The task is to find the pressure at which As2H2C9S2Cl2 (P-1) has a lattice parameter a of 7.1166 Å, to within 0.0200 Å. The calculations use SCAN+rVV10 in VASP 6.6.1. Only the following settings are available for runs: 0, 0.5, 1 and 2 GPa.

The run at 0.5 GPa comes first and gives 6.9984 Å.

The value so far is too low. Since pressure usually shortens the lattice parameters, the next setting should be 0 GPa. The run at 0 GPa gives 7.1163 Å. The value falls within the tolerance, so no further runs are needed. In all, the search took two runs.